The question for this part of the work was at what biaxial strain in the (001) plane the density of Fe2CoNi2Pt3 (Pmm2) comes to 14.35 g/cm³, within 0.01 g/cm³. We answered it with PBEsol calculations in VASP. The calculations could only be carried out at 0, +0.5, +1 and +1.5 %, so the answer has to be read from these settings.

Our starting point was 0 %, where the calculation gave 14.41 g/cm³. Since stretching a crystal usually lowers its density, and the value found so far was too high, the search shifted to +1 %, where the result was 14.28 g/cm³. Following a straight line through the previous two results, we expected to meet the target at about +0.46 %. The closest available setting, +0.5 %, gave 14.34 g/cm³. The run at +0.5 % gave 14.34 g/cm³, which satisfies the target of 14.35 g/cm³. In total the search took three runs.